**Finding the share of Li replaced by Na that gives LiCl (rock salt) a chosen band gap**

rSCAN calculations in Quantum ESPRESSO are used to find the share of Li replaced by Na at which the band gap of LiCl (rock salt) equals 6.70 eV to within 0.07 eV. Before these calculations, all structures were relaxed with a different method, PBEsol. Runs are available at 0, 25, 50, 75 and 100 % and at no other settings.

A first calculation at 50 % returns 6.33 eV. Since the result is below the target and one run gives no direction, we add a run at 0 %, which yields 7.32 eV. The linear estimate from the last two runs is about 31 %. The nearest setting we can use is 25 %, and it gives 6.72 eV. With this result inside the tolerance, we stop after three runs.